The goal is to find, among 13 crystals of two elements, a crystal whose electronic permittivity is 2.2 to within 0.2. The electronic permittivity was computed with PBE in the unnamed code, candidate by candidate.

Here is the minimum direct gap for each candidate, taken from earlier calculations:

```
candidate             minimum direct gap (eV)
GaN (zinc blende)                        1.54
BP (R-3m)                                2.43
Rb2Se (antifluorite)                     2.07
BaF2 (fluorite)                          6.81
SnS2 (I-42d)                             1.90
PbF2 (fluorite)                          4.56
TiO2 (P4_2/mnm)                          1.86
GaF3 (R-3c)                              4.69
Si3N4 (P6_3/m)                           4.45
ZrO2 (Pca2_1)                            3.98
HfO2 (Pbca)                              4.00
MgSe (rock salt)                         2.40
Na2O (antifluorite)                      1.90
```

Among crystals of two elements, the earlier data show minimum direct gap and electronic permittivity mostly moving in opposite directions: a larger minimum direct gap usually means a lower electronic permittivity. The choice of candidates follows that. The first candidate is MgSe, and its electronic permittivity comes out at 6.6. That's too high, so next is a crystal with a larger minimum direct gap: GaF3, at 4.69 eV. It gives 2.3. This crystal fits 2.2, which means the search is over after two runs.